### Finding a crystal with a given band gap among crystals that contain magnesium

Here we search for a band gap of 3.333 eV, within 0.100 eV, among 15 crystals that contain magnesium. Candidates are calculated one at a time with PBE in CP2K. For the geometry, we used structures that had already been relaxed with LDA. For every candidate, the mean atomic mass is known in advance. Here are the values:

```
candidate    structure  mean atomic mass (u)
MgTiSnO5        Cmc2_1                  33.9
Mg3Cd4            C2/m                  74.7
MgZn3CdS5          R3m                  49.3
MgSn2O5           Cmcm                  42.7
Mg3Zn4CdS8          Pm                  44.0
MgTi2O5           Cmcm                  25.0
SrMg2         P6_3/mmc                  45.4
Mg2Ti3SnO10         Cm                  29.4
Mg3Zn2Cd3S8         Pm                  49.8
MgZn5S6           P3m1                  45.3
MgZn2S3             Cc                  41.9
Mg2TiGeO6           R3                  26.5
MgZnO2            Imma                  30.4
Sr2MgWO6          I4/m                  47.9
Mg3Hf3Tl2         Amm2                 127.1
```

To choose the next candidate, we use a trend seen in earlier results for crystals that contain magnesium: those with a higher mean atomic mass mostly have a smaller band gap. For Sr2MgWO6, our first candidate, the calculation gives 3.183 eV. The value is too low, so we choose MgZn5S6, which has a lower mean atomic mass of 45.3 u. The calculation gives 2.414 eV. The result for MgZn5S6 is further off, although the rule of thumb said otherwise. This shows that the mean atomic mass does not tell the whole story. We go on. Since we are below the target, we move to a lower mean atomic mass and try Mg2TiGeO6, with a mean atomic mass of 26.5 u. This gives 3.363 eV. That meets the target of 3.333 eV within the tolerance, so this is the crystal we wanted.